Which biaxial strain in the (010) plane gives Fe3Ni3Pt2 (Pmmm) a volume per atom of 11.60 Å³, within 0.01 Å³? We address this with EAM calculations in LAMMPS 22 Jul 2025. Calculations are available only at -1, -0.5, 0, +0.5 and +1 %.

We begin with 0 %, which gives 11.66 Å³.

The current result is too high. It is known that stretching a crystal usually gives it more volume. This points to −1 %, which yields 11.60 Å³.

This is within the tolerance, so no further run is needed.